We seek, among 15 crystals of space group P-3m1, a crystal whose longitudinal speed of sound is 3.516 km/s to within 0.100 km/s. Each candidate is calculated in turn using PBEsol in VASP.

Known values of the mean atomic mass for the candidates are as follows.

```
candidate  mean atomic mass (u)
Y3MgTl2                   116.6
KTlCl2                     78.6
Y3Mg2Sn                    72.3
Zr3C2                      59.5
ScAl3Ni2                   40.5
ZrNbC2                     52.0
Pb3Se2S                   135.3
SrCa2N2                    39.2
AlInCu2O4                  41.6
CdAg2Au                   131.3
CaMg2As2                   47.7
ScAl2Ni3                   45.8
YbMg2Sb2                   93.0
Hf3C2N                     95.6
NiPdSn2                   100.6
```

The choice is guided by a trend seen in earlier results for crystals of space group P-3m1: a higher mean atomic mass mostly comes with a lower longitudinal speed of sound.

The first candidate is NiPdSn2. Its longitudinal speed of sound comes out as 4.466 km/s. This result is too high. A crystal with a higher mean atomic mass is tried next. That is Y3MgTl2, with a mean atomic mass of 116.6 u. It gives 3.643 km/s. The value exceeds the target, so the choice moves to a higher mean atomic mass. CdAg2Au (131.3 u) gives 3.534 km/s. This is the required crystal. The search took three runs.